Crystals of space group Cmmm: locating a target mean nearest-neighbour distance

The target is a mean nearest-neighbour distance of 2.1082 Å, within 0.0300 Å, among 11 crystals of space group Cmmm. Each candidate is calculated in turn with PBE, using VASP 6.6.1.

Below, the candidates appear with their mean atomic mass, which is known in advance.

```json
[
  {"candidate": "MnSiO4", "mean atomic mass (u)": 24.50},
  {"candidate": "TaW5", "mean atomic mass (u)": 183.36},
  {"candidate": "AlCu2Ag", "mean atomic mass (u)": 65.49},
  {"candidate": "TaV4CrO12", "mean atomic mass (u)": 34.93},
  {"candidate": "SrCaTi2O6", "mean atomic mass (u)": 31.94},
  {"candidate": "CoCu", "mean atomic mass (u)": 61.24},
  {"candidate": "Zr3HfS4O4", "mean atomic mass (u)": 53.70},
  {"candidate": "HfMo3N4", "mean atomic mass (u)": 65.30},
  {"candidate": "BaMn2O3", "mean atomic mass (u)": 49.20},
  {"candidate": "GePbSe4", "mean atomic mass (u)": 99.29},
  {"candidate": "GeSnSe2O2", "mean atomic mass (u)": 63.55}
]
```

For crystals of space group Cmmm, earlier results show that the mean nearest-neighbour distance is mostly larger where the mean atomic mass is higher. This rule guides which candidate comes next.

The search opens with GeSnSe2O2, whose mean nearest-neighbour distance comes out as 2.1915 Å. Since the result exceeds the target, Zr3HfS4O4 follows, its mean atomic mass being lower at 53.70 u. The result is 2.2554 Å. Against expectation, the result for Zr3HfS4O4 moves away from the target, so mean atomic mass is not the only influence. Since the result exceeds the target, SrCaTi2O6 follows, its mean atomic mass being lower at 31.94 u. The result is 2.0838 Å. This is the crystal the search was looking for, found after three runs.